We look for the biaxial strain in its plane that brings the film height of WTeSe (single layer) to 3.72 Å, within 0.01 Å, using PET-MAD-S 1.6 calculations in UPET. Runs are possible only at the following settings: -2.4, -1.2, 0, +1.2 and +2.4 %.

The search starts at 0 %, which gives 3.75 Å. Too high. With one run the direction is unknown, so a second run is made at +1.2 %. It gives 3.71 Å. The run at +1.2 % gives 3.71 Å and meets the target. In all, two runs were needed.